**Band gap target across crystals that contain boron**

Target: band gap of 3.906 eV, tolerance 0.200 eV, among 11 crystals that contain boron. Band gap is computed per candidate, using HSE06 in the unnamed plane-wave code. All structures were relaxed with PBE+D3(BJ) before these calculations.

Known mean atomic mass for each candidate:

```
candidate  structure  mean atomic mass (u)
AlBN2           Imm2                  16.5
AlB5N6          Amm2                  13.8
AlBN2             Cm                  16.5
AlBN2           Amm2                  16.5
B4PN3          P-6m2                  14.5
AlB5Sb6         Amm2                  67.6
AlB3N4         P-6m2                  14.4
B4SbN3          Pmm2                  25.9
AlB2As3        P-6m2                  45.6
AlB3P4         P-6m2                  22.9
AlB3Sb4        P-6m2                  68.3
```

For crystals that contain boron, a higher mean atomic mass has mostly gone with a smaller band gap in earlier results. That trend steers the selection. Run 1, AlB3Sb4: 0.000 eV. Result too low. Next candidate AlB3P4, mean atomic mass 22.9 u, lower than before. Result 0.953 eV. This lies below the target. A crystal with a lower mean atomic mass is tried next: AlB5N6, at 13.8 u. The result is 3.809 eV. The result is close enough to 3.906 eV, so this crystal is the one. Search finished.